# Crystals of three elements: search by density

The goal is to find, among 8 crystals of three elements, one with a density of 5.55 g/cm³ ± 0.10 g/cm³. Each candidate is calculated with PBE in VASP 6.6.1. For all candidates, the mean atomic mass is known in advance:

| candidate | structure | mean atomic mass (u) |
|---|---|---|
| InCu3O3 | R-3m | 50.5 |
| ZrReF | P-6m2 | 98.8 |
| SnPb2Se3 | P-3m1 | 128.3 |
| Dy2BiP3 | P-6m2 | 104.5 |
| Zn4SeS3 | Cmm2 | 54.6 |
| EuSiF | P4/mmm | 66.3 |
| NbVTe4 | Cmmm | 109.0 |
| MgFe3O | Pm-3m | 41.6 |

The choice of candidate follows a trend seen in earlier results for crystals of three elements: a higher mean atomic mass mostly comes with a higher density. The first candidate is MgFe3O, with a density of 3.85 g/cm³. Below the target, so the search turns to a higher mean atomic mass. EuSiF, at 66.3 u, yields 4.13 g/cm³. Since the value is too low, we choose ZrReF, whose mean atomic mass is higher at 98.8 u. The result is 10.59 g/cm³. No untried candidate has a mean atomic mass between 66.3 u and 98.8 u, which is where the results and the search rule place the wanted crystal. The search therefore stops after three runs. Of all results, the one for EuSiF came closest, at 4.13 g/cm³.